**A target density of states near the Fermi level among crystals of space group P2_1 that contain germanium**

The task is to find which of 8 crystals of space group P2_1 that contain germanium has a density of states near the Fermi level of 0.77 states/eV per atom, within 0.01 states/eV per atom. The density of states near the Fermi level is calculated for one candidate at a time, with r2SCAN in VASP. The crystal structures had been relaxed beforehand with a different method, PBE. For each candidate, the mean atomic mass is known in advance, as the following table shows.

| candidate | mean atomic mass (u) |
|---|---|
| PdIrGe2 | 111 |
| Fe2SiGe | 53 |
| PdPtSiGe | 101 |
| NiPtSiGe | 89 |
| Pt2SiGe | 123 |
| MnPtSiGe | 88 |
| CoNiSiGe | 55 |
| Ni2SiGe | 55 |

Within crystals of space group P2_1 that contain germanium, those with a higher mean atomic mass have in earlier results mostly shown a lower density of states near the Fermi level, so the mean atomic mass serves as a guide when choosing among the candidates.

We start with Pt2SiGe and obtain a density of states near the Fermi level of 0.21 states/eV per atom. The value is too low. A lower mean atomic mass should help, so we take Fe2SiGe, whose mean atomic mass is 53 u, and obtain 0.77 states/eV per atom. We have therefore found the crystal in question and can stop here.